At which biaxial strain in the (110) plane does the bulk modulus of BP (zinc blende) reach 169 GPa, within 1 GPa? Runs with PBEsol in Quantum ESPRESSO answer this. Only the settings -0.75, 0, +0.75 and +1.5 % are available for calculation, and no values in between can be run.

First, +1.5 %: the run gives 153 GPa.

The opening run, at the extreme setting, gave a value below the target. That leaves settings on a single side, and 0 % came next, with a result of 169 GPa.

This is within the tolerance. The search is complete after two runs.